Goal of this workflow: a volume per atom of 9.446 Å³ (within 0.007 Å³) for MgZnO2 (R-3m), reached by adjusting the strain along [0001] under uniaxial stress. Each run is a PBEsol calculation in VASP. Only the following settings are available for runs: -3, -2, -1 and 0 %.

We start at 0 % and get 9.540 Å³. Running −1 % next gives 9.491 Å³. This setting was chosen because the value was too high and stretching a crystal usually gives it more volume. From the last two runs, a linear estimate lands at about −1.9 %. The closest setting we have is −2 %. There the value is 9.443 Å³. This meets the target within the tolerance. The search took three runs in total.

The runs described above are collected below in the order they were made.

| strain (%) | volume per atom (Å³) |
|---|---|
| 0 | 9.540 |
| −1 | 9.491 |
| −2 | 9.443 |